For ZrHf2TiN4 (C2/m), the biaxial strain in the (100) plane is sought at which the volume per atom equals 10.80 Å³ within 0.04 Å³. All runs use PBEsol in VASP. Of all possible settings, only -3, -1.5, 0, +1.5 and +3 % are covered by calculations.

A first calculation at +1.5 % returns 11.21 Å³.

Given that stretching a crystal usually gives it more volume, and that the present result is too high, the search continues with -1.5 %. The value there is 10.82 Å³.

The search is complete after two runs, since the result lies within the tolerance.